The target is a volume per atom of 10.591 Å³ for Si11GeN16 (P1), within 0.010 Å³, and the setting to be found is the strain along [001] under uniaxial stress. All runs use SevenNet-l3i5+D3(BJ) in SevenNet 0.13.0. Only the settings -2, -1, 0, +1 and +2 % can be used for the calculations.

The first run, at −1 %, gives 10.571 Å³.

With the result too low, the choice of the next setting follows from the fact that stretching a crystal usually gives it more volume. Running 0 % gives 10.624 Å³. Between −1 % and 0 %, two adjacent settings, the result passes through 10.591 Å³, yet neither setting lands within the tolerance. The closest result is 10.571 Å³, from −1 %. A linear estimate places 10.591 Å³ at roughly −0.6 %.